Finding the biaxial strain in the (0001) plane at which CrCuS2 (R3m) reaches a target mean nearest-neighbour distance

To answer at which biaxial strain in the (0001) plane the mean nearest-neighbour distance of CrCuS2 (R3m) reaches 2.2906 Å within 0.0007 Å, runs with r2SCAN in VASP 6.6.1 are carried out. Only the settings 0, +1, +2 and +3 % were available for the runs.

With +1 % as the first setting, the result is 2.2860 Å. It is known that stretching a crystal usually moves its atoms apart. With the present value too low, the next run therefore uses +3 %, which yields 2.2960 Å. From a straight line through the last two points, about +1.9 % should reach the target. Running at the nearest setting, +2 %, gives 2.2909 Å. Since this result is close enough to the target of 2.2906 Å, the search ends.